Target volume per atom: 12.89 Å³, within 0.50 Å³. Candidates: 15 crystals of space group Cmcm. Calculated one by one, PBE+U, VASP 6.6.1.

Mean atomic mass for all candidates, known beforehand:

| candidate | mean atomic mass (u) |
|---|---|
| EuAl10Au2 | 63 |
| SrCa2V2O7 | 32 |
| K2VO3 | 30 |
| Eu3Al4Pt4 | 122 |
| SrSmNiO4 | 52 |
| Mn2SnO5 | 39 |
| CsZrCoF7 | 42 |
| CsHfCoF7 | 50 |
| NiSn2O5 | 47 |
| GdAl10Cu2 | 43 |
| EuFe6Sn6 | 92 |
| GdMn2GeC | 70 |
| Ga2InCo3O9 | 38 |
| Li4NiAuO5 | 33 |
| Rb2EuTl7 | 175 |

We pick using a trend seen before in crystals of space group Cmcm. Those with a higher mean atomic mass mostly have a larger volume per atom. The trend is not assumed beyond crystals of space group Cmcm.

1. CsHfCoF7 first. Result: 15.49 Å³.
2. Too high. Next comes Li4NiAuO5, whose mean atomic mass is lower at 33 u. Its result is 10.45 Å³.
3. Linear estimate for mean atomic mass: 41 u. CsZrCoF7 is closest among those left, with 42 u. Value 15.67 Å³.
4. From the last two results, a straight line points to a mean atomic mass of about 37 u. Ran Ga2InCo3O9 (38 u): 10.95 Å³.
5. This is below the target, so a crystal with a higher mean atomic mass is next: Mn2SnO5, with 39 u. It gives 12.91 Å³.

The crystal we looked for is found. The search ends.